The question here is simple: which strain along [010] under uniaxial stress gives WMoTe2S2 (Pm) a volume per atom of 21.329 Å³, to within 0.010 Å³? We answer it step by step with PBE+D3(BJ) calculations in GPAW. Only the following settings are available for the runs: -1.6, -0.8, 0, +0.8 and +1.6 %.

At 0 %, the first run comes out at 21.374 Å³. At the moment the value is too high. It helps to recall that stretching a crystal usually gives it more volume. Following this, we choose -1.6 %, and the result is 21.264 Å³. If we draw a straight line through the last two results, it meets the target at roughly -0.65 %. We therefore run at -0.8 %, the closest available setting, and get 21.328 Å³. This is within the tolerance, so the search ends here.